# Tuning the lattice parameter a of ZrN (rock salt) through the share of N replaced by As

Using the unnamed code with PBEsol, we search for the share of N replaced by As at which the lattice parameter a of ZrN (rock salt) equals 5.2594 Å to within 0.0400 Å. Keep in mind that runs are possible at 0, 25, 50, 75 and 100 % and at no other settings.

We start with 0 % and obtain 4.5521 Å. Since the first run sat at an extreme setting and gave too low a value, only one direction is left to search. The next run used 50 %. It gave 5.0454 Å. Fitting a straight line to the last two points, we expect the target at roughly 72 %. The closest available choice, 75 %, yields 5.2391 Å. Since this falls within the tolerance, the search ends after three runs.